Which of 10 crystals of space group P3m1 that contain oxygen has a formation energy of -0.3800 eV/atom, within 0.0700 eV/atom? Candidates are calculated one by one, using PBEsol in Quantum ESPRESSO. For guidance, the mean atomic mass of each candidate, already known, is tabulated below.

```
candidate,mean atomic mass (u)
CaZnO2,34.36
GaCuSO,45.33
AgSbSO,69.42
Zn4S3O,46.71
GaAuSO,78.69
GaAgSO,56.41
CdCuO2,51.99
MnZnCd2O4,51.14
ScBiO3,60.39
K3NaTeSO8,30.57
```

Among crystals of space group P3m1 that contain oxygen, a higher mean atomic mass has generally gone with a higher formation energy in earlier results, and the search is steered accordingly.

1. The first candidate is GaCuSO, with a formation energy of -0.7397 eV/atom.
2. Next comes CdCuO2, chosen for its higher mean atomic mass of 51.99 u because the last result was too low, and it yields -0.6892 eV/atom.
3. The value falls short of the target. We therefore moved to ScBiO3, whose mean atomic mass is higher at 60.39 u, and obtained -2.2555 eV/atom.
4. Contrary to the rule of thumb, ScBiO3 took the value further from the target, which shows that more than the mean atomic mass is involved. Next comes GaAuSO, chosen for its higher mean atomic mass of 78.69 u because the last result was too low, and it yields -0.3825 eV/atom.

This crystal fits the target, and the search stops here.